Target: an electron affinity of 4.31 eV, within 0.20 eV, among 12 films with (100) faces. Calculations run one candidate at a time, with r2SCAN in VASP. Structures were relaxed beforehand with PBE. Earlier calculations give the band gap of every candidate:

```
candidate,crystal structure,film,band gap (eV)
CdBiS2Br(100),C2/m,13.2 Å,1.01
CsNa2BO3(100),–,"9 Å, O at the surface",2.27
Sr2MgWO6(100),I4/m,11.3 Å,2.32
AlInO3(100),C2/m,12.8 Å,3.01
BaFe2P2O8(100),P-1,4.0 Å,1.19
SrCdGeTe4(100),–,"13 Å, Te at the surface",0.85
SnO2(100),rutile,7.2 Å,1.99
Cs3Na6B3Se2O7(100),–,"9 Å, Se at the surface",2.17
NbVO4(100),I-4m2,3.9 Å,0.53
Hf2SeO3(100),–,"10 Å, Se at the surface",1.24
GeSnO4(100),Cmmm,16.3 Å,0.92
In3SbAsP(100),Imm2,11.1 Å,0.70
```

Among films with (100) faces, a larger band gap has mostly gone with a smaller electron affinity in earlier results, so that guides which candidate to try.

1. BaFe2P2O8(100) is calculated first and gives 3.53 eV.
2. Since the value is too low, SrCdGeTe4(100) is tried next for its smaller band gap of 0.85 eV. It gives 4.83 eV.
3. A linear estimate from the last two results points to a band gap near 0.99 eV. The closest remaining candidate is CdBiS2Br(100), at 1.01 eV, which gives 4.28 eV.

Done. CdBiS2Br(100) gives 4.28 eV, within range of 4.31 eV, after three runs.